Tuning the volume per atom of ZrSnTe4 (P2/m) by strain along [001] under uniaxial stress

Runs with PBE+D3(BJ) in VASP are used to find the strain along [001] under uniaxial stress at which ZrSnTe4 (P2/m) reaches a volume per atom of 30.674 Å³. A deviation of up to 0.010 Å³ is accepted. Calculations can be done for 0, +1, +2 and +3 % and for no other setting.

The search begins with a run at 0 %, which gives 30.481 Å³. So far the result is too low. Since stretching a crystal usually gives it more volume, the next run uses +2 %. The result is 30.669 Å³. This is within the tolerance of the target, 30.674 Å³. The search ends here, after two runs.